Our task is to find, among 10 crystals of four elements, a crystal whose band gap is 3.20 eV, within 0.10 eV. Each candidate is calculated in turn with EV93, using VASP 6.6.1. We did not relax the structures with the same method: that step had already been done with r2SCAN. We start from the mean atomic mass of the candidates, known in advance and given in the following table.

| candidate | structure | mean atomic mass (u) |
|---|---|---|
| Zr2V2SeS7 | Cm | 48.98 |
| Zn2AlCuTe4 | I-42m | 91.46 |
| CuBC4N4 | P-43m | 17.84 |
| Cd4HgTe3Se2 | R3m | 119.10 |
| InSb2BrO4 | P4/mmm | 62.78 |
| Cu2ZnSnS4 | I-4 | 54.93 |
| Cu2ZnSnS4 | I-42m | 54.93 |
| Hf2SiGeO8 | I-4m2 | 48.81 |
| Y2CuAgO4 | P-6m2 | 51.65 |
| SiGeSn2O8 | I-4m2 | 38.84 |

We let earlier results for crystals of four elements guide the choice. In those, a higher mean atomic mass mostly came with a smaller band gap.

Our first candidate, InSb2BrO4, has a band gap of 1.32 eV. This is too low, so we turn to a crystal with a lower mean atomic mass: SiGeSn2O8, whose mean atomic mass is 38.84 u. It gives 2.14 eV. We fall short of the target, so the next candidate is CuBC4N4, with a lower mean atomic mass of 17.84 u. Its result is 3.24 eV. The search is finished, since this crystal comes close enough to 3.20 eV. It took three runs.